The goal is an electron affinity of 4.03 eV, within 0.08 eV, and the candidates are 12 films that contain sulfur. Calculations with WC in GPAW are done for one candidate at a time. Before these calculations, the structures were relaxed with PBE. The table below lists the band gap of every candidate, taken from earlier calculations.

```
candidate,crystal structure,film,band gap (eV)
Li3PSe2S2(100),P-42_1m,15.4 Å,1.8
Cd2SeS(11-20),R3m,4.3 Å,2.0
BiS2(001),C2/m,13.2 Å,1.1
SnPb2SeS2(11-20),P3m1,4.3 Å,1.4
Cd2HgSeS2(11-20),P3m1,6.4 Å,1.3
Pb2TeS(11-20),R-3m,8.9 Å,1.2
KBiS2(11-20),R-3m,4.2 Å,2.2
In2CS(11-20),R3m,9.6 Å,0.2
CaSO4(110),F-43m,9.1 Å,4.2
Ti3S2O4(001),–,"7 Å, S at the surface",1.0
GaAuTeS(11-20),R3m,8.5 Å,1.1
ZnS(10-10),wurtzite,13.3 Å,2.1
```

In earlier results for films that contain sulfur, the band gap and the electron affinity mostly move in opposite directions, so that a larger band gap tends to mean a smaller electron affinity. The candidates are picked with this in mind. The first candidate is Ti3S2O4(001), and its electron affinity comes out at 5.93 eV. Since the value is too high, the next choice is KBiS2(11-20), with a larger band gap of 2.2 eV. The result is 2.20 eV. A linear estimate puts the target at a band gap of about 1.6 eV. Of the remaining crystals, Li3PSe2S2(100) comes closest with 1.8 eV, and its calculation gives 4.12 eV. From the last two results, a straight line reaches the target at a band gap of roughly 1.8 eV. The remaining candidate closest to this is Cd2SeS(11-20), at 2.0 eV, and it gives 3.95 eV. With this result, the search for a crystal near 4.03 eV is complete.